Out of 15 crystals of two elements, I looked for one with a Debye temperature of 247.9 K, within 10.0 K. Each candidate was calculated in turn using LDA in VASP. For each candidate, the known mean atomic mass is shown in the table below.

| candidate | mean atomic mass (u) |
|---|---|
| Ni3Pd (Cu3Au type) | 70.62 |
| PbSe (rock salt) | 143.09 |
| RhSn2 (fluorite) | 113.44 |
| YSn3 (Cu3Au type) | 111.26 |
| Al2Cd (CdI2 type) | 55.46 |
| OsAs2 (Pnnm) | 113.36 |
| InAg3 (Cu3Au type) | 109.61 |
| VMo (CsCl type) | 73.45 |
| AlP (zinc blende) | 28.98 |
| CeO2 (fluorite) | 57.37 |
| KF (rock salt) | 29.05 |
| RuGe (CsCl type) | 86.85 |
| VN (rock salt) | 32.47 |
| TaSi (Cmmm) | 104.52 |
| CdTe (zinc blende) | 120.00 |

The choice of candidates was guided by earlier results for crystals of two elements, in which a higher mean atomic mass is mostly accompanied by a lower Debye temperature.

The first candidate is AlP, and its Debye temperature comes out as 540.7 K. Since the result is too high, I moved to RuGe, whose mean atomic mass is higher at 86.85 u, and this gives 397.6 K. As this is too high, a crystal with a higher mean atomic mass was needed, and RhSn2, at 113.44 u, gives 242.5 K. This meets the target: RhSn2 gives 242.5 K, after three runs altogether.